Among 14 films that contain zinc, which has an electron affinity of 4.40 eV, within 0.06 eV? We calculate the electron affinity for one candidate after another with PBE in SIESTA. For each candidate, the band gap from earlier calculations is:

```json
[
  {"candidate": "MgZn2CdS4(11-20)", "crystal structure": "P3m1", "film": "7.9 Å", "band gap (eV)": 2.622},
  {"candidate": "SrZnCdP2(0001)", "crystal structure": "–", "film": "15 Å, Zn at the surface", "band gap (eV)": 0.559},
  {"candidate": "MgZn3Te2S2(11-20)", "crystal structure": "P3m1", "film": "6.3 Å", "band gap (eV)": 2.341},
  {"candidate": "MgZnSe2(11-20)", "crystal structure": "P3m1", "film": "6.2 Å", "band gap (eV)": 2.741},
  {"candidate": "Zn3Cd2Te2S3(11-20)", "crystal structure": "R3m", "film": "4.2 Å", "band gap (eV)": 2.664},
  {"candidate": "MgZn3CdGeO6(10-10)", "crystal structure": "–", "film": "10 Å, Ge at the surface", "band gap (eV)": 1.453},
  {"candidate": "ZnSe2(110)", "crystal structure": "Pa-3", "film": "4.5 Å", "band gap (eV)": 1.061},
  {"candidate": "Ta2ZnO6(001)", "crystal structure": "C2", "film": "11.7 Å", "band gap (eV)": 3.898},
  {"candidate": "ZnSnO3(100)", "crystal structure": "C2/m", "film": "12.6 Å", "band gap (eV)": 0.450},
  {"candidate": "Mg3ZnO4(010)", "crystal structure": "C2/m", "film": "4.5 Å", "band gap (eV)": 0.638},
  {"candidate": "ZnHg4Se5(11-20)", "crystal structure": "R3m", "film": "8.7 Å", "band gap (eV)": 0.994},
  {"candidate": "MgZnCd2Te4(010)", "crystal structure": "Cm", "film": "9.2 Å", "band gap (eV)": 1.873},
  {"candidate": "ZnTe(110)", "crystal structure": "zinc blende", "film": "15.3 Å", "band gap (eV)": 1.538},
  {"candidate": "ZnSiN2(11-20)", "crystal structure": "P3m1", "film": "4.6 Å", "band gap (eV)": 1.195}
]
```

The choice is guided by a trend seen in earlier results for films that contain zinc: a larger band gap mostly comes with a smaller electron affinity.

For ZnSnO3(100), the first candidate, the calculation gives 5.69 eV.

This result is too high. A crystal with a larger band gap is tried next. That is MgZnCd2Te4(010), with a band gap of 1.873 eV. It gives 3.49 eV.

From the last two results, a linear estimate gives a band gap of roughly 1.284 eV. Among the candidates left, ZnSiN2(11-20) is nearest with 1.195 eV. The result is 4.38 eV.

The condition is satisfied, and the search is complete after three runs.